Using biaxial strain in the (001) plane to adjust the volume per atom of FeCo2Ni (P4/mmm)

Our task is to find the biaxial strain in the (001) plane that brings the volume per atom of FeCo2Ni (P4/mmm) to 10.227 Å³, within 0.020 Å³. Each trial is a calculation with SevenNet-0, run in SevenNet. Only a fixed set of settings can be run: 0, +1.2, +2.4 and +3.6 %.

At 0 %, the starting point, the value comes out as 10.150 Å³. Here the result is too low. Since stretching a crystal usually gives it more volume, we can tell where to look rather than guess. The next run uses +2.4 %, and it yields 10.355 Å³. From the last two points, a straight line predicts the target at roughly +0.9 %. At +1.2 %, the nearest available setting, we get 10.236 Å³. That value is near enough to the target, so we stop after three runs.